Sought: a crystal among 11 crystals that contain tin whose effective electron mass is 0.27 mₑ, within 0.03 mₑ. The effective electron mass is obtained with mBJ in VASP 6.6.1, for one candidate at a time. All calculations were performed on structures previously relaxed with r2SCAN+rVV10. Values of the band gap from earlier calculations are given below for all candidates.

```json
[
  {"candidate": "MgSnO2 (P4mm)", "band gap (eV)": 2.6},
  {"candidate": "GeSnTeSe (Pmc2_1)", "band gap (eV)": 0.7},
  {"candidate": "Sn3O4 (P2_1/c)", "band gap (eV)": 2.2},
  {"candidate": "SnSe (Cmcm)", "band gap (eV)": 0.4},
  {"candidate": "Sn5PbO8 (P-1)", "band gap (eV)": 1.5},
  {"candidate": "SnPb2O4 (P1)", "band gap (eV)": 2.4},
  {"candidate": "ZnSnO2 (P4mm)", "band gap (eV)": 2.5},
  {"candidate": "CdSnO2 (P4mm)", "band gap (eV)": 1.3},
  {"candidate": "GeSnO2 (P4mm)", "band gap (eV)": 0.8},
  {"candidate": "SnPb5O8 (P-1)", "band gap (eV)": 3.0},
  {"candidate": "GeSnPb2F8 (P4mm)", "band gap (eV)": 4.3}
]
```

A trend known from earlier results for crystals that contain tin was used: a larger band gap mostly goes with a larger effective electron mass. For the first candidate, CdSnO2, a value of 0.42 mₑ is found. Since the value is too high, a candidate with a smaller band gap is chosen. GeSnO2 (0.8 eV) gives 0.29 mₑ. The target of 0.27 mₑ is matched within the tolerance by this crystal, and the search was closed after two runs.